At what biaxial strain in the (010) plane does the density of Si5GeN8 (Pm) come to 3.546 g/cm³, within a tolerance of 0.007 g/cm³? Calculations with LDA in VASP 6.6.1 are used to find out. Calculations for this entry are available only at 0, +0.8, +1.6 and +2.4 %.

Starting at +2.4 %, the calculation gives 3.497 g/cm³. So far the result is too low. It is known that stretching a crystal usually lowers its density, so +1.6 % is the natural next step, and it gives 3.542 g/cm³. This result lies within the tolerance, and the search ends.